Calculations with PBEsol in GPAW were used to find the biaxial strain in the (001) plane that brings the strain normal to the plane of NaZnF3 (Pnma) to -1.37 % within 0.30 %. Within this data set, the setting takes the values -3, -1.5, +1.5 and +3 % only.

Starting at -3 %, the calculation gives 2.98 %. It is known that a crystal that is stretched in a plane usually gets thinner across it. As the value so far is too high, the next run used -1.5 % and yielded 1.48 %.

Drawing a straight line through the last two points places the target at about +1.4 %. The run at +1.5 %, the nearest available setting, gives -1.48 %. The result agrees with the target of -1.37 % within the tolerance, so no further runs were made.

The complete set of runs, in the order performed, is given in the following table.

| strain (%) | normal strain (%) |
|---|---|
| -3 | 2.98 |
| -1.5 | 1.48 |
| 1.5 | -1.48 |